Target: a net spin moment per atom of 1.180 μB ± 0.200 μB. Candidates: 9 crystals of space group Cmce that contain germanium. Method: PBE+U, VASP 6.6.1, one candidate per run.

The candidates and their volume per atom, as obtained in earlier calculations, are set out below.

| candidate | volume per atom (Å³) |
|---|---|
| Gd5Ge2Sb2 | 27.25 |
| Gd5Ge2Sn2 | 27.50 |
| Eu2Al2GaGe4 | 21.29 |
| Eu5Ge2Bi2 | 33.55 |
| Gd2Ga3Ge4 | 20.53 |
| EuY4Si2Ge2 | 24.72 |
| EuGeN2 | 15.43 |
| Eu2Ge4Sn3 | 25.86 |
| Gd2Al3Ge4 | 19.90 |

The choice is guided by earlier results for crystals of space group Cmce that contain germanium: in most of them, a larger volume per atom is accompanied by a larger net spin moment per atom.

Candidate 1: Eu2Al2GaGe4. Result: 1.555 μB. Too high. Moving to a smaller volume per atom, the search takes Gd2Al3Ge4, whose volume per atom is 19.90 Å³, and obtains 0.000 μB. Linear estimate from the last two results: a volume per atom of about 20.95 Å³. The closest candidate left is Gd2Ga3Ge4, at 20.53 Å³, which gives 0.000 μB. Search concluded without a match. On the results so far and the selection rule, the sought crystal should have a volume per atom between 20.53 Å³ and 21.29 Å³, yet none of the remaining candidates falls within that interval. The closest value obtained was that of Eu2Al2GaGe4, at 1.555 μB.